# Search among films that contain boron for a target electron affinity

The aim was to find which of 12 films that contain boron had an electron affinity of 4.084 eV, within 0.100 eV. The electron affinity was calculated for one candidate at a time with r2SCAN in VASP 6.6.1. The crystal structures had been relaxed with PBE before these calculations. Before the search, the band gap of each candidate was already known from earlier calculations:

| candidate | crystal structure | film | band gap (eV) |
|---|---|---|---|
| LaBO3(010) | P2_1/m | 10.3 Å | 4.33 |
| Al5Ga3B2N10(11-20) | – | 8 Å, B at the surface | 2.54 |
| ScB2N3(110) | C2/m | 7.6 Å | 2.53 |
| BN(11-20) | wurtzite | 11.5 Å | 4.56 |
| Cs3Na6B3Se2O7(100) | – | 9 Å, Se at the surface | 2.17 |
| B2PN(11-20) | R3m | 8.7 Å | 0.56 |
| YB6(111) | Pm-3m | 4.7 Å | 0.22 |
| AlB2P3(11-20) | P3m1 | 3.4 Å | 1.79 |
| GaBPN(11-20) | R3m | 9.6 Å | 1.18 |
| BP(10-10) | wurtzite | 13.9 Å | 0.69 |
| AlBAs2(11-20) | R3m | 9.3 Å | 0.68 |
| RbBH4(001) | F-43m | 7.0 Å | 6.36 |

Earlier results for films that contain boron showed that those with a larger band gap mostly had a smaller electron affinity. This guided the choice of candidates.

The first candidate was RbBH4(001), with an electron affinity of 0.524 eV.

The value fell short of the target, so the search moved to a smaller band gap, taking GaBPN(11-20) (1.18 eV). It gave 4.088 eV.

This was the crystal that had been looked for, and the search ended after two runs.